Picking one of the films that contain cadmium by its ionisation energy

The target is an ionisation energy of 5.075 eV, with a tolerance of 0.060 eV. There are 11 films that contain cadmium to choose from. We calculate them one at a time, with PBEsol in GPAW 26.7.0.

We already know the band gap for every candidate from earlier calculations. Here they are.

```
candidate        crystal structure                     film  band gap (eV)
MgCdTe2(110)                 I-42d                    6.9 Å          1.903
CaCd2As2(11-20)              P-3m1                    8.7 Å          0.421
CdS2(001)                     Pa-3                    9.4 Å          0.997
Mg3ZnCd2O6(100)                  –  13 Å, Cd at the surface          0.456
Cd2SiSnP4(100)                 I-4                    8.6 Å          0.879
ZnCdHgTe3(010)                Imm2                    6.7 Å          1.219
Cd3SeS2(110)                Cmc2_1                    6.3 Å          1.948
ZnCdO2(11-20)                 P3m1                    6.8 Å          0.902
Al2CdSnSb4(010)                 Cm                    4.5 Å          0.913
ZnCd3Se4(010)                   Cm                   10.5 Å          1.466
NaLaCd4P4(100)                P2/m                   14.0 Å          0.919
```

Here is a useful pattern from earlier results. Among films that contain cadmium, the ionisation energy is mostly higher when the band gap is larger. This guides the search.

The first candidate is Mg3ZnCd2O6(100). Its ionisation energy comes out as 4.764 eV. The result is below what we want. We turn to Cd2SiSnP4(100), which has a larger band gap of 0.879 eV. Its calculation gives 5.069 eV. That is a match. The crystal meets the target of 5.075 eV, and the search ends after two runs.